For MgZn2CdS4 (P3m1), we ask which strain along [0001] under uniaxial stress gives a uniaxial stress of −1.359 GPa, with a tolerance of 0.300 GPa, and answer it with PBEsol runs in Quantum ESPRESSO. Runs can be performed at -3, -1.5, +1.5 and +3 %, but not at any intermediate setting.

A first run at +3 % gives 2.887 GPa. The result so far is too high. Since more stretching needs more tensile stress, we move to +1.5 %, which gives 1.444 GPa. A linear estimate from the last two results points to about −1.4 %, so we run at −1.5 % and obtain −1.362 GPa. This lies within the tolerance, which completes the search.